## Screening crystals of three elements for a given volume per atom

This section identifies which of 13 crystals of three elements reaches a volume per atom of 13.876 Å³ to within 0.600 Å³. Each candidate is calculated in turn with PBEsol in Quantum ESPRESSO. The table below gives the known mean atomic mass for every candidate.

| candidate | structure | mean atomic mass (u) |
|---|---|---|
| Sc2GaN3 | P4/mmm | 34 |
| InHF2 | P4/mmm | 38 |
| Pt7Si2Ge2 | P3m1 | 142 |
| B3SbN2 | I-4m2 | 30 |
| MnFe2Ni9 | P-3m1 | 58 |
| Au4NCl | I-4m2 | 140 |
| Zn5HgS6 | Pm | 60 |
| NaAuF4 | I4/mcm | 49 |
| LaAuSb2 | P4/nmm | 145 |
| NbMo2N3 | P6_3/mmc | 54 |
| GeSnSe4 | P2_1/c | 85 |
| Mn2FePd | P4/mmm | 68 |
| Co2NiRu | P3m1 | 69 |

The choice of candidates follows a trend from earlier results for crystals of three elements: a higher mean atomic mass mostly comes with a larger volume per atom.

The first candidate is GeSnSe4, with a calculated volume per atom of 25.762 Å³. Since the result exceeds the target, the next candidate has a lower mean atomic mass. This is Sc2GaN3 (34 u), which gives 10.668 Å³. A straight line through the two most recent results meets the target at a mean atomic mass near 45 u. The nearest remaining candidate, NaAuF4 with 49 u, gives 13.930 Å³. This crystal is therefore the one sought, found after three runs.